**Selecting from crystals that contain selenium by density**

Target: density of 5.6 g/cm³ ± 0.1 g/cm³ among 11 crystals that contain selenium. Candidates are calculated one by one with PET-OMat-S in UPET. Candidates with their known mean atomic mass:

| candidate | structure | mean atomic mass (u) |
|---|---|---|
| Sc2Ge2Te4Se | Cm | 91.6 |
| ZnCd2SeS2 | Imm2 | 72.2 |
| CdPbSe2 | P3m1 | 119.4 |
| CaY2Se4 | P2/m | 76.3 |
| CdHgSeS | R3m | 106.0 |
| Mg5Zn3SeS7 | P3m1 | 38.8 |
| GaIn3Te2Se2 | F222 | 103.4 |
| ScInGeSe4 | I-4m2 | 78.3 |
| GaAgSe2 | P-4m2 | 83.9 |
| Mn2ZnSe4 | spinel | 70.2 |
| MgPb4SeS4 | Cm | 106.0 |

The choice of candidates follows a trend seen earlier for crystals that contain selenium. Those with a higher mean atomic mass mostly have a higher density.

Starting with CdHgSeS: 6.2 g/cm³. Above target. Next is Sc2Ge2Te4Se, with a lower mean atomic mass of 91.6 u: 5.3 g/cm³. A straight line through the last two results puts the target at a mean atomic mass of about 96.4 u. Nearest remaining: GaIn3Te2Se2 (103.4 u), which gives 5.6 g/cm³. This crystal matches the target within the tolerance, which ends the search after three runs.